The question is at which thickness of a film with (110) faces the electron affinity of SnSeS (Imma) reaches 4.633 eV, within 0.030 eV. Calculations with PBE in VASP answer it. Before these calculations, the structures were relaxed with another method. That method was PBEsol. Runs can be carried out at 5.3, 8, 10.6 and 13.3 Å and at no other settings.

A first calculation at 13.3 Å yields 5.297 eV. With the starting setting at the edge of what is available and its result above the target, the search can only proceed in one direction. It moves to 10.6 Å, where the calculation returns 5.210 eV. The change was in the right direction. It was too small. A run further on, at 8 Å, gives 5.047 eV. The last step helped but did not go far enough. The next run, at 5.3 Å, goes further. It gives 4.621 eV. The result falls inside the tolerance. The search is complete.